At which share of Sc replaced by Y does Sc3AlInN5 (Imm2) attain a formation energy of -1.333 eV/atom (tolerance 0.010 eV/atom)? This is addressed with PBEsol calculations performed in VASP. Calculations are available only at the following settings: 0, 33.3, 66.7 and 100 %.

The search starts at 66.7 %, giving -1.264 eV/atom. Since the value is too high and its dependence on the setting is unknown, a second point at 33.3 % is calculated: -1.335 eV/atom.

The setting 33.3 % yields -1.335 eV/atom, which satisfies the target of -1.333 eV/atom. Two runs were needed. Interpolation between runs gives exactly -1.333 eV/atom at about 34.2 %.